This record asks which of 12 crystals of space group I-4m2 has a volume per atom of 22.6 Å³, to within 0.4 Å³. The volume per atom is calculated for one candidate at a time with Stillinger-Weber in LAMMPS. For reference, the mean atomic mass of every candidate is given below.

| candidate | mean atomic mass (u) |
|---|---|
| Zn5Te4Se | 92 |
| ZnHg2SeS2 | 102 |
| Zn3Se2S | 64 |
| Zn5TeSe4 | 77 |
| Zn3TeS2 | 65 |
| Zn3Te2Se | 88 |
| Cd2HgSe3 | 110 |
| Cd3Te2S | 104 |
| CdHg2Te3 | 149 |
| Zn5TeS4 | 58 |
| Zn7Se2S5 | 55 |
| CdHgTeSe | 130 |

The choice was guided by earlier results for crystals of space group I-4m2: where the mean atomic mass is higher, the volume per atom is mostly larger as well. CdHgTeSe is calculated first and gives 30.8 Å³. As the result exceeds the target, the next candidate has a lower mean atomic mass. Zn3TeS2 (65 u) yields 22.8 Å³. As this is close enough to the target of 22.6 Å³, no further crystals were examined.